# Strain along [100] under uniaxial stress and the mean nearest-neighbour distance of FeNi2Pt (Pmma)

This section determines the strain along [100] under uniaxial stress at which FeNi2Pt (Pmma) has a mean nearest-neighbour distance of 2.460 Å, within 0.001 Å, using EAM in LAMMPS 22 Jul 2025. Calculations can only be run at -2.4, -1.2, 0, +1.2 and +2.4 %.

Starting at +2.4 %, the calculation yields 2.488 Å.

So far the value is too high. Since stretching a crystal usually moves its atoms apart, the next setting lies on the side that corrects this, and 0 % gives 2.483 Å.

Since the last step did not go far enough, −2.4 % is tried next, giving 2.460 Å.

Since the result falls within the tolerance of the target, the search ends.